Si2N2O (Cmc2_1): the share of Si replaced by Ge required for a prescribed formation energy

Calculations at the MACE-MPA-0 level in MACE were used to locate the share of Si replaced by Ge at which Si2N2O (Cmc2_1) attains a formation energy of -1.3472 eV/atom, to within 0.0500 eV/atom. Runs can be carried out only at 0, 25, 50, 75 and 100 %, with no intermediate settings.

The first run, at 50 %, gives -1.1875 eV/atom. This exceeds the target, so a second run at 75 % was needed to see which way to proceed, and it gives -0.9122 eV/atom. From a straight line through the last two points, the target should lie at roughly 35 %. The run at 25 %, the nearest setting available, yields -1.4620 eV/atom. Between the neighbouring settings 25 % and 50 %, the result passes through the target of -1.3472 eV/atom, yet neither of them lies within the tolerance. The setting 25 % comes closest, giving -1.4620 eV/atom, and a straight line between the two results reaches the target at about 35 %.